Among 8 films that contain molybdenum, we look for one with a density of states near the Fermi level of 0.74 states/eV per atom, to within 0.01 states/eV per atom. Each candidate is calculated in turn with rev-vdW-DF2, using CP2K 2026.2. Before choosing, we list the mean nearest-neighbour distance of each candidate, which earlier calculations have already provided.

| candidate | crystal structure | film | mean nearest-neighbour distance (Å) |
|---|---|---|---|
| Nb2Mo3(100) | C2/m | 13.0 Å | 2.6479 |
| MoN(11-20) | WC type | 8.5 Å | 2.1307 |
| MoSiGe(001) | – | 8 Å, Ge at the surface | 2.6186 |
| WMo2(001) | Fmmm | 20.2 Å | 2.7046 |
| WMo(010) | Cmmm | 8.9 Å | 2.6769 |
| MoSi2(001) | – | 8 Å, Si at the surface | 2.5723 |
| MoSiAs(001) | – | 8 Å, As at the surface | 2.6353 |
| AlMoSi(001) | – | 8 Å, Al at the surface | 2.6013 |

In earlier results for films that contain molybdenum, the mean nearest-neighbour distance and the density of states near the Fermi level mostly rise together: a larger mean nearest-neighbour distance tends to come with a higher density of states near the Fermi level. This informs which candidate we take.

We start with AlMoSi(001), which gives 0.71 states/eV per atom.

That is too low, so we turn to a crystal with a larger mean nearest-neighbour distance: Nb2Mo3(100), whose mean nearest-neighbour distance is 2.6479 Å. It gives 0.73 states/eV per atom.

The search is complete after two runs, since this crystal meets the requirement.